A search among films that contain palladium for a given maximum atomic spin moment: progress report

We are looking for a crystal among 13 films that contain palladium whose maximum atomic spin moment is 0.86 μB, to within 0.10 μB. Each candidate is calculated with PBEsol in Quantum ESPRESSO, one after the other. Earlier calculations already give the density of states near the Fermi level for every candidate. These values are collected here.

```
candidate        crystal structure                     film  DOS within 0.2 eV of the Fermi level (states/eV per atom)
CrPdSb2(10-10)                   –   7 Å, Sb at the surface                                                        0.5
Ni5Pd2(100)                   C2/m                   12.0 Å                                                        1.6
Co2NiPd(110)                  Pmmm                    4.2 Å                                                        1.2
Ni4Pd(100)                    C2/m                    3.6 Å                                                        2.0
MnCoNiPd(110)                 Pmm2                    6.3 Å                                                        0.9
Fe2CoPd(001)                  Cmcm                    4.0 Å                                                        0.9
Co3Pd2(110)                 I4/mmm                    3.7 Å                                                        1.3
Co2Pd(001)                    Immm                    7.9 Å                                                        1.2
Mn3AuPd2(010)                 Cmmm                   12.0 Å                                                        0.6
CoNi2Pd2(110)                 I4mm                    5.6 Å                                                        1.6
Fe2Pd7(311)                      –  10 Å, Fe at the surface                                                        1.1
CrPdSbP(10-10)                   –    7 Å, P at the surface                                                        0.6
Co3PdPt2O6(010)               C2/m                   12.7 Å                                                        0.4
```

Within films that contain palladium, earlier results link a higher density of states near the Fermi level to a smaller maximum atomic spin moment in most cases. This relation shapes the choice of candidates.

The first candidate is Fe2Pd7(311), and its maximum atomic spin moment comes out as 3.23 μB. The result is above the target, which points to a crystal with a higher density of states near the Fermi level. Next is Ni4Pd(100) (2.0 states/eV per atom), giving 0.85 μB. This crystal is the one we were looking for, so the search stops here.